The aim of this part of the work was to locate the biaxial strain in the (001) plane for which the volume per atom of MoSi2 (I4/mmm) equals 13.15 Å³ within a tolerance of 0.04 Å³. The calculations were carried out with PET-OMat-S in UPET 0.3.1. Since runs are possible only at -2, -1, 0, +1 and +2 %, the answer is restricted to these values.

Starting at +1 %, we obtain 13.78 Å³. It is known that stretching a crystal usually gives it more volume. As the current result was too high, this pointed to -1 % as the next setting, and the run there gave 13.35 Å³.

Drawing a straight line through the last two points suggests that the target is reached at roughly -1.9 %. At the nearest available setting, -2 %, the calculation yields 13.15 Å³. This is close enough to the target of 13.15 Å³ to fall within the tolerance, which ended the search.